Question: for which pressure is the volume per atom of MoSi2 (I4/mmm) equal to 13.01 Å³, within 0.03 Å³? I settle it with calculations at the MACE-MPA-0 level in MACE. Only the following settings can be computed: 0, 4, 8 and 12 GPa.

Starting at 4 GPa, I get 13.36 Å³. So far the value is too high. From physics, pressure lowers the volume per atom. I therefore continue with 12 GPa, and the result is 13.00 Å³. The result lies within the tolerance, and I end the search.